MgO (rock salt) and pressure: a step-by-step search for a wanted linear thermal expansion coefficient at 300 K

In this example we want to find the pressure at which the linear thermal expansion coefficient at 300 K of MgO (rock salt) comes to 9.8 ×10⁻⁶/K, within 0.1 ×10⁻⁶/K. We answer this with calculations using PBE in VASP. Only 0, 1.5, 3 and 4.5 GPa are available as settings for the runs, and any answer must be chosen from among them.

At 0 GPa, the starting point of the search, the result is 11.4 ×10⁻⁶/K.

Since the first run sat at the edge of the available settings and its value was too high, all remaining candidates lie on one side. Of these, 1.5 GPa comes next, and it gives 10.9 ×10⁻⁶/K.

The last two runs define a straight line that crosses the target at around 4.8 GPa. At 4.5 GPa, the closest setting to that, the result is 9.9 ×10⁻⁶/K.

This is close enough to 9.8 ×10⁻⁶/K to count as a match, so no further runs are needed. In total we made three runs.